I searched 10 crystals of four elements for a Young's modulus of 226.12 GPa, with a tolerance of 9.00 GPa, calculating one candidate at a time with MACE-MPA-0+D3(BJ) in MACE.

The table below lists the formation energy of every candidate, as known from earlier calculations.

```
candidate,formation energy (eV/atom)
MgIn4CdO8 (F-43m),-1.8719
YSc3GaN5 (R3m),-1.6408
Mo4Te2SeS5 (Cm),-0.7375
Ti4Ni4Si3Ge (P-43m),-0.7239
Bi5SbTe8S (Cm),-0.2475
KLaSn2O6 (P4/mmm),-2.3918
BaCaZr2O6 (Fm-3m),-3.3765
SrCaTi2O6 (Fm-3m),-3.3524
Ga2In2Sb3As (Pmm2),-0.0959
Ga4Te2SeS (Pm),-0.4792
```

In earlier results for crystals of four elements, the ones with a higher formation energy mostly had a lower Young's modulus, which is what I used here. First I calculated Ga2In2Sb3As and got 54.92 GPa. The value is too low, so MgIn4CdO8 is tried next for its lower formation energy of -1.8719 eV/atom. It gives 132.26 GPa. To bring the value up, SrCaTi2O6 is chosen for its lower formation energy (-3.3524 eV/atom). Result: 275.01 GPa. This is too high, so a crystal with a higher formation energy is next: KLaSn2O6, with -2.3918 eV/atom. It gives 217.83 GPa. So this is the crystal I was looking for.